Here I look among 10 crystals that contain cadmium for one with a volume per atom of 21.73 Å³ within 0.50 Å³, calculating each candidate in turn with SevenNet-0 in SevenNet. I use the known mean atomic mass of the candidates, given in the following table.

| candidate | mean atomic mass (u) |
|---|---|
| CaMgCdO3 (C2/m) | 37.46 |
| Sc2Al3InCd3O12 (Cm) | 38.80 |
| CdTiO3 (cubic perovskite) | 41.65 |
| Sc2Cd3SnO8 (Cm) | 48.13 |
| MgZn4CdO6 (R3) | 41.19 |
| CaLi4CdSn2 (R-3m) | 52.21 |
| ZnCdHgS3 (P3m1) | 79.09 |
| CdSiAs2 (I-42d) | 72.58 |
| Mg2Cd (Cmcm) | 53.67 |
| Cd3Se2S (Imm2) | 87.87 |

Earlier results for crystals that contain cadmium show that those with a higher mean atomic mass mostly have a larger volume per atom. I use this to choose the next candidate.

1. I begin with CaLi4CdSn2 and get a volume per atom of 20.55 Å³.
2. Too low. I move to a higher mean atomic mass and choose Mg2Cd (53.67 u), which gives 21.88 Å³.

With this I have found the crystal for the target of 21.73 Å³ after two runs.